Goal: a density of 4.003 g/cm³ (tolerance 0.006 g/cm³) for Cs2Al2SO3 (R-3m), by adjusting the biaxial strain in the (0001) plane. Method: MACE-MPA-0 in MACE. The available settings are limited to -0.75, 0, +0.75 and +1.5 %, and I have no runs at any other value.

Starting point: 0 %, result 3.962 g/cm³. So far the result is too low. It is known that stretching a crystal usually lowers its density. On that basis I continued with -0.75 %, which gave 4.000 g/cm³. The result lies within the tolerance of the target, so no further runs are needed.